At what biaxial strain in the (11-20) plane does the effective electron mass of KNbO3 (R3m) reach 0.466 mₑ, within 0.004 mₑ? Calculations with r2SCAN in the unnamed plane-wave code are used to answer this. The available settings are limited to -4.5, -3, -1.5 and 0 %.

At 0 %, the first run yields 0.789 mₑ.
Settings on only one side remain after the first run, at an extreme setting, returned a value that is too high. Running -1.5 % next gives 0.508 mₑ.
The change was in the right direction, though too small, so -4.5 % is tried next, with 0.468 mₑ.
This run is within the tolerance, and the search concludes after three runs.